The task is to find, among 13 crystals that contain tungsten, one whose mean nearest-neighbour distance is 2.08 Å to within 0.02 Å. Each candidate is calculated in turn with PET-OMat-S in UPET 0.3.1.

Here are the candidates together with their known mean atomic mass.

| candidate | structure | mean atomic mass (u) |
|---|---|---|
| W2Mo4Si3 | C2 | 92.9 |
| K2WO4 | spinel | 46.6 |
| WN | P6_3mc | 98.9 |
| NbW7C8 | Fm-3m | 92.2 |
| ReW3 | R-3m | 184.4 |
| Ti2TaAl8W | Imm2 | 56.4 |
| CrW4MoN6 | P1 | 80.6 |
| CoCu4IrWMo | Amm2 | 98.1 |
| WC | rock salt | 97.9 |
| V7WN8 | P-3m1 | 40.8 |
| Zr2W3N5 | I4/mmm | 80.4 |
| IrW | P4/nmm | 188.0 |
| HfTa2W2C5 | Imm2 | 96.8 |

Earlier results for crystals that contain tungsten show that those with a higher mean atomic mass mostly have a larger mean nearest-neighbour distance. We use this to guide the choice.

For CrW4MoN6, our first candidate, the calculation gives 2.13 Å. To bring the result down, we pick a crystal with a lower mean atomic mass, namely Zr2W3N5 at 80.4 u. The calculation gives 2.19 Å. The result for Zr2W3N5 moved away from the target, against the rule of thumb. So mean atomic mass is not all that counts, and we carry on with the search. To bring the result down, we pick a crystal with a lower mean atomic mass, namely Ti2TaAl8W at 56.4 u. The calculation gives 2.70 Å. Here the rule of thumb fails: Ti2TaAl8W takes us further from the target. The mean atomic mass alone does not decide the result, but we continue. Since we are above the target, we move to a lower mean atomic mass. The candidate is V7WN8 (40.8 u), and it gives 2.08 Å. So V7WN8 is the crystal we were looking for, with 2.08 Å, found in four runs.